**Search among crystals of space group I4mm for a prescribed maximum zone-centre phonon frequency without LO shift**

From a set of 9 crystals of space group I4mm, a crystal with a maximum zone-centre phonon frequency without LO shift of 366 cm⁻¹, within 30 cm⁻¹, is to be found by successive PET-MAD-S 1.6 calculations with UPET 0.3.1. For each candidate, the volume per atom obtained in earlier calculations is summarised in the table below.

| candidate | volume per atom (Å³) |
|---|---|
| ZrWO5 | 19.37 |
| Cd5TeSe2S2 | 23.16 |
| TaNbWC3 | 10.92 |
| VMoSe5 | 35.31 |
| Cs2SnI5Br | 43.67 |
| LaAl3Pt | 20.41 |
| HfWO5 | 19.09 |
| TiWO5 | 17.21 |
| ZrMoS5 | 35.15 |

Candidates are selected on the basis that, for crystals of space group I4mm, earlier results mostly link a larger volume per atom with a lower maximum zone-centre phonon frequency without LO shift.

The search begins with LaAl3Pt, for which a maximum zone-centre phonon frequency without LO shift of 316 cm⁻¹ is calculated. The result lies below the target, and the next candidate is therefore HfWO5, whose volume per atom is smaller at 19.09 Å³. A value of 1035 cm⁻¹ is obtained. The result lies above the target, and the next candidate is therefore ZrWO5, whose volume per atom is larger at 19.37 Å³. A value of 1031 cm⁻¹ is obtained. The wanted crystal could not be located among the candidates examined. It is inferred from the results and the governing rule that its volume per atom lies between 19.37 Å³ and 20.41 Å³, a range in which no untried candidate is found. Across the three runs performed, the closest value, 316 cm⁻¹, was computed for LaAl3Pt.